Volume per atom of NbSi2 (I4/mmm) as a function of biaxial strain in the (001) plane

The target is a volume per atom of 14.93 Å³ for NbSi2 (I4/mmm), within 0.02 Å³. To find the biaxial strain in the (001) plane that gives it, runs with PBE in GPAW were made. Calculations can only be run at -0.5, 0, +0.5 and +1 %.

The search begins at +1 %, which gives 15.06 Å³.

Because stretching a crystal usually gives it more volume, a value that is too high calls for a move toward 0 %. The run there gives 14.84 Å³.

According to a straight line through the last two runs, about +0.41 % should meet the target. The run at +0.5 %, the closest setting, gives 14.94 Å³.

With this, the search is complete after three runs.